We run GPAW with PBEsol on Al4CoNi3 (R-3m) and change the biaxial strain in the (0001) plane until the volume per atom lands on 11.94 Å³, within 0.04 Å³. The runs are limited to -1.5, 0, +1.5 and +3 %, and nothing in between.

The first run, at +3 %, gives 12.23 Å³. Right now we are too high. Here the physics helps: stretching a crystal usually gives it more volume. That points us to +1.5 %, which gives 11.95 Å³. Close enough: the result sits within the tolerance, so the search ends here.